This search goes through 9 crystals of space group I-4m2 to find one with a band gap of 1.823 eV, within 0.100 eV. The band gap is calculated for one candidate at a time, using optB88-vdW in SIESTA. Earlier calculations give the volume per atom for each candidate:

```
candidate   volume per atom (Å³)
Zn5TeSe2S2                 23.66
TiSnO4                     13.27
HfTiO4                     12.91
ZrHfSiGeO8                 11.55
Cd3Se2S                    28.40
Zn5SeS4                    21.09
Cd5TeSe2S2                 29.32
ZnSn                       23.43
ZrHfO4                     14.40
```

The choice is guided by a trend seen in earlier results for crystals of space group I-4m2: the ones with a larger volume per atom mostly have a smaller band gap.

Our first calculation is for ZrHfSiGeO8. The result is 4.462 eV.

That is too high, so we pick a crystal with a larger volume per atom next: ZnSn, whose volume per atom is 23.43 Å³. It gives 0.000 eV.

To bring the value up, we choose a crystal with a smaller volume per atom, namely ZrHfO4 (14.40 Å³). The result is 3.907 eV.

A linear estimate from the last two results points to a volume per atom of roughly 19.22 Å³. The closest remaining candidate is Zn5SeS4, at 21.09 Å³, which gives 1.811 eV.

This is close enough to the target of 1.823 eV, so the search ends with this crystal after four runs.